One candidate at a time, calculations with HSE06 in VASP 6.6.1 determine the band gap until one of 8 crystals that contain beryllium gives 3.4 eV within 0.1 eV.

For each candidate, the formation energy is already known from earlier calculations:

| candidate | structure | formation energy (eV/atom) |
|---|---|---|
| Be2SiGeP4 | I-4 | -0.39 |
| Be2SiGeAsP3 | P1 | -0.36 |
| ZnBeSe2 | I-42d | -0.89 |
| ZnBeSe2 | Pmc2_1 | -0.88 |
| ZnBeTe2 | Pmc2_1 | -0.53 |
| MgZn2BeTe4 | P3m1 | -0.64 |
| BeCu2GeSe4 | I-4 | -0.52 |
| ZnBeS2 | Pmc2_1 | -1.03 |

In earlier results for crystals that contain beryllium, the band gap is mostly smaller when the formation energy is higher. The candidates are chosen with this in mind.

ZnBeSe2 (I-42d) comes first and gives 3.6 eV.

Too high. A candidate with a higher formation energy follows, namely ZnBeSe2 (Pmc2_1) at -0.88 eV/atom, and yields 3.4 eV.

With this match, the search concludes after two runs.